**Searching crystals that contain lithium for a wanted band gap**

Using GPAW with RPBE, we calculate the band gap of 12 crystals that contain lithium one at a time until one comes within 0.10 eV of 2.64 eV. Before these calculations, all structures were relaxed with PBE. The candidates and their known mean atomic mass are as follows.

| candidate | structure | mean atomic mass (u) |
|---|---|---|
| LiAlO2 | R-3m | 16.5 |
| LiInS2 | R3m | 46.5 |
| Li2CuSb | F-43m | 49.8 |
| Li6I3N | I4/m | 43.6 |
| LiTlSnSb2 | P-4m2 | 114.7 |
| LiPbN | P4_2/mmc | 76.0 |
| Li2TaAsO6 | R3 | 36.6 |
| Li2TiWO6 | R3 | 34.2 |
| Na4Li2MnCl8 | I4/mmm | 29.6 |
| LiNbO3 | R-3c | 29.6 |
| LiTlSnAs2 | P-4m2 | 96.0 |
| Li2TaSbO6 | R-3 | 41.3 |

For crystals that contain lithium, a higher mean atomic mass has mostly gone along with a smaller band gap in earlier results. That trend guides which candidate to try.

Our first calculation, for Li2TiWO6, yields 2.95 eV.

The last result is too high, which points to a crystal with a higher mean atomic mass. For Li2TaSbO6, with 41.3 u, we get 2.98 eV.

Against the rule of thumb, the result for Li2TaSbO6 moved away from the target, so the mean atomic mass is clearly not all that counts. The search continues. With the result above the target, we try LiInS2, whose mean atomic mass of 46.5 u is higher. Its result is 0.80 eV.

That is too low, so we turn to a crystal with a lower mean atomic mass: Li6I3N, whose mean atomic mass is 43.6 u. It gives 2.58 eV.

This is the crystal we were looking for, so the search stops here.